Tuning the strain normal to the plane of HgCdTe2 (P3m1) by varying the biaxial strain in the (0001) plane

Using PET-OMat-S+D3(BJ) in UPET 0.3.1, we searched for the biaxial strain in the (0001) plane at which the strain normal to the plane of HgCdTe2 (P3m1) came to -0.65 %, within 0.20 %. The only settings at which runs could be carried out were -2, -1, +1 and +2 %.

At +2 %, the first calculation gave -1.49 %. At this point the value was too low. From physics, a crystal that is stretched in a plane usually gets thinner across it. Following this, +1 % was run next and gave -0.78 %. This met the target of -0.65 % within the tolerance, so the search was complete.